# Searching among films with (001) faces for a target electron affinity

The search covers 14 films with (001) faces, of which one with an electron affinity of 2.2 eV, to within 0.1 eV, is required. Each candidate is calculated individually with PBEsol in VASP.

Earlier calculations provide the band gap for every candidate, as given in the following table.

| candidate | crystal structure | film | band gap (eV) |
|---|---|---|---|
| Al2Ga2SiO8(001) | C2/m | 22.3 Å | 1.8 |
| Ba2ZnO3(001) | C2/c | 6.2 Å | 2.2 |
| ZnWO4(001) | P2/c | 7.4 Å | 2.0 |
| Co2SbAsSe2(001) | P2_1 | 17.4 Å | 0.2 |
| AlGaO3(001) | C2/m | 11.1 Å | 1.9 |
| LiGaO2(001) | I4_1/amd | 10.7 Å | 1.5 |
| CsSbO2(001) | C2/c | 9.4 Å | 2.4 |
| NaPF6(001) | Fm-3m | 11.7 Å | 7.1 |
| Ta2ZnO6(001) | C2 | 5.8 Å | 3.8 |
| NbGaO4(001) | P2/c | 4.9 Å | 2.6 |
| Li3Ag2Br5(001) | – | 14 Å, Ag at the surface | 1.0 |
| Zr2N2O(001) | Pnma | 8.4 Å | 1.7 |
| K3SbS4(001) | I-43m | 11.5 Å | 2.2 |
| ZnS(001) | P4_2/mnm | 3.8 Å | 3.3 |

For films with (001) faces, earlier results suggest that a larger band gap usually accompanies a smaller electron affinity, and the candidates are chosen with this in mind.

ZnWO4(001) is calculated first and gives 5.6 eV. To lower the result, the search moves to a larger band gap, selecting NaPF6(001) (7.1 eV). The value obtained is 2.2 eV. This identifies the crystal sought, and the search concludes after two runs.